Finding a crystal among single layers that contain sulfur that has the wanted in-plane Young's modulus

The aim is to find, among 10 single layers that contain sulfur, one with an in-plane Young's modulus of 83.17 N/m, within 0.90 N/m. We calculate the in-plane Young's modulus for one candidate at a time with r2SCAN in the unnamed code. Here is the mean nearest-neighbour distance for each candidate, taken from earlier calculations.

| candidate | mean nearest-neighbour distance (Å) |
|---|---|
| Al2SeS | 2.38 |
| TiS3 | 2.24 |
| ZrHf2SeS5 | 2.56 |
| ZrHf2Se4S2 | 2.60 |
| SnS2 | 2.57 |
| Ga2SeS | 2.40 |
| SiSn3Se4S4 | 2.50 |
| TaSeS | 2.51 |
| SnSeS | 2.63 |
| Ga6Te2Se3S | 2.45 |

For single layers that contain sulfur, earlier results point to a rule: a larger mean nearest-neighbour distance usually means a lower in-plane Young's modulus. That guides the choice of candidates.

We start with SiSn3Se4S4, which gives 74.95 N/m.

That is too low, so next comes a crystal with a smaller mean nearest-neighbour distance: Ga2SeS, at 2.40 Å. It gives 82.79 N/m.

That fits, so the search stops with this crystal.